**Tuning the effective hole mass of Si2GeN4 (P2_1/m) by strain along [001] under uniaxial stress**

The aim is to find the strain along [001] under uniaxial stress at which the effective hole mass of Si2GeN4 (P2_1/m) reaches 1.183 mₑ, within 0.005 mₑ. Calculations with PBE in GPAW are used to answer this. Runs can be carried out at 0, +0.8, +1.6 and +2.4 %, and at no other settings.

A first calculation is made at 0 % and gives 1.143 mₑ. Because the opening run at the extreme end of the range already produced a value below the target, the search could move in one direction only. At +0.8 % the result was 1.165 mₑ. A linear estimate based on the last two results gives about +1.45 %. At +1.6 %, the nearest available setting, the value is 1.186 mₑ. Since the target of 1.183 mₑ is met within the tolerance, the search stops here.

In order of execution, the runs are summarized in the table below.

```
strain (%),hole mass (mₑ)
0,1.143
0.8,1.165
1.6,1.186
```